Which of 11 crystals that contain sulfur has a maximum zone-centre phonon frequency without LO shift of 371.3 cm⁻¹, within 6.0 cm⁻¹? The maximum zone-centre phonon frequency without LO shift is calculated with PBE in GPAW 26.7.0, one candidate at a time. Earlier calculations already give the mean nearest-neighbour distance of every candidate. Listed below.

| candidate | mean nearest-neighbour distance (Å) |
|---|---|
| SnS2 (Fd-3m) | 2.60 |
| Al5AuS8 (F-43m) | 2.36 |
| TlBiS2 (R-3m) | 2.95 |
| Rb2K2Se3S3 (Cm) | 2.69 |
| ZnCd2SeS2 (P3m1) | 2.51 |
| TiS2 (Fd-3m) | 2.43 |
| Li2ScBiS4 (C2/m) | 2.64 |
| Al2CuAgS4 (I-4) | 2.32 |
| InCuSeS (R3m) | 2.44 |
| Ga2SeS2 (Imm2) | 2.36 |
| SrMgS2 (R-3m) | 2.77 |

Earlier results for crystals that contain sulfur show that those with a larger mean nearest-neighbour distance mostly have a lower maximum zone-centre phonon frequency without LO shift. Used this to choose the next candidate.

First candidate: TlBiS2, maximum zone-centre phonon frequency without LO shift 231.2 cm⁻¹. Since the last result is too low, tried SnS2 (a smaller mean nearest-neighbour distance, 2.60 Å) and got 304.0 cm⁻¹. That is below the target. Moved to a smaller mean nearest-neighbour distance with TiS2, at 2.43 Å. Result: 368.0 cm⁻¹. This is the crystal sought (target 371.3 cm⁻¹). Search stopped after three runs.